A crystal with a band gap of 3.65 eV within 0.10 eV is sought among 12 crystals that contain potassium. The calculations, performed one candidate at a time, employ mBJ in VASP 6.6.1. All calculations were performed on structures previously relaxed at the PBEsol level.

The table below lists the previously known mean atomic mass of each candidate.

| candidate | structure | mean atomic mass (u) |
|---|---|---|
| KHf2BiO6 | Amm2 | 70.11 |
| Rb2KTa3B2O12 | Amm2 | 48.32 |
| KYSn2O6 | I-42m | 46.14 |
| K2TaNbO6 | R3m | 44.80 |
| KLaTi2O6 | Amm2 | 36.97 |
| K3LiGe4 | Pnma | 51.84 |
| KMgH3 | cubic perovskite | 13.29 |
| KNaI2O8 | R-3m | 36.99 |
| K2HgSnTe4 | I-42m | 113.49 |
| KLaHf2O6 | Fm-3m | 63.10 |
| K4AgAuSb2 | C2/m | 88.09 |
| KCdAs | P4/nmm | 75.48 |

Within crystals that contain potassium, a higher mean atomic mass has mostly been found together with a smaller band gap in previous results, and this observation informs which candidate is examined next. We begin with KCdAs, for which the band gap comes out as 1.43 eV. The value lies below the target. The next candidate, KNaI2O8, has a lower mean atomic mass of 36.99 u and gives 4.98 eV. A straight line through the last two results places the target at a mean atomic mass of about 51.41 u. Among the remaining candidates, K3LiGe4 (51.84 u) comes closest and gives 1.85 eV. Drawing a straight line through the last two points, the target corresponds to a mean atomic mass near 43.30 u. Of those left, K2TaNbO6 is closest at 44.80 u, and its result is 3.10 eV. We report a negative outcome for this search. The available results, together with the rule used to guide it, place the mean atomic mass of the wanted crystal between 36.99 u and 44.80 u. No candidate that remains untested falls in this window. Among the crystals evaluated, K2TaNbO6 came closest, with 3.10 eV.